For NiSi2 (fluorite), the share of Ni replaced by Ir is sought that gives a transverse speed of sound of 2.3 km/s, with a tolerance of 0.1 km/s. All runs use PET-OMAD-S in UPET. Calculations can be carried out at the following settings only: 0, 25, 50 and 75 %.

Run 1, at 0 %, gives 3.2 km/s. The first run used an end setting of the range and its result was too high, so only settings on one side remain. The next is 50 %, which gives 2.7 km/s. Estimate (straight line through the last two runs): about 90 %. Next run at 75 %, nearest available. Result: 2.3 km/s. With this result inside the tolerance, the search is concluded.

The table below records every run in the sequence in which it was made.

<table>
<tr><th>share replaced (%)</th><th>transverse speed of sound (km/s)</th></tr>
<tr><td>0</td><td>3.2</td></tr>
<tr><td>50</td><td>2.7</td></tr>
<tr><td>75</td><td>2.3</td></tr>
</table>